# Which of the crystals that contain aluminium meets the shear modulus requirement

We calculate the shear modulus of 11 crystals that contain aluminium one by one with PET-OMat-S in UPET 0.3.1 until one lands within 2.00 GPa of 71.71 GPa. We already know the formation energy of each candidate from earlier calculations, listed here.

```
candidate,structure,formation energy (eV/atom)
Sc3Al3In5BN12,P31m,-0.72
TaAlRhRu,P4mm,-0.67
AlCu7Ag8,P3m1,0.07
Al2InAs3,P3m1,-0.37
AlGa2InSb4,Pmm2,-0.12
AlNiCu,I4mm,-0.35
AlFe2Re,Heusler,-0.11
Al5As3P2,Cm,-0.54
LiAl3,Cu3Au type,-0.09
Cr2Al,I4/mmm,-0.13
Al6CoPtRh4,P4/mmm,-0.97
```

Among crystals that contain aluminium, those with a higher formation energy mostly have a lower shear modulus, according to earlier results. We use this to choose the next candidate.

The search begins with AlNiCu. Its shear modulus comes out at 39.74 GPa. Too low. The next choice is Sc3Al3In5BN12, with a lower formation energy of -0.72 eV/atom, and it returns 60.84 GPa. The linear estimate from the last two results points to a formation energy near -0.91 eV/atom. We take Al6CoPtRh4 (-0.97 eV/atom), the nearest of those left, and get 72.47 GPa. The result lies within the tolerance, so this is the crystal we look for, found after three runs.